We want to find the biaxial strain in the (001) plane at which NiIrRu2Si8 (P2/m) has a volume per atom of 14.44 Å³, to within 0.01 Å³. The calculations are done with r2SCAN in VASP 6.6.1. No settings other than -1, -0.5, 0, +0.5 and +1 % can be used for a run.

Run 1 is made at 0 %. Result: 14.49 Å³. Known from physics: stretching a crystal usually gives it more volume. With the current value too high, the search moves to −1 % and obtains 14.44 Å³. The target is reached within the tolerance after two runs, and the search is complete.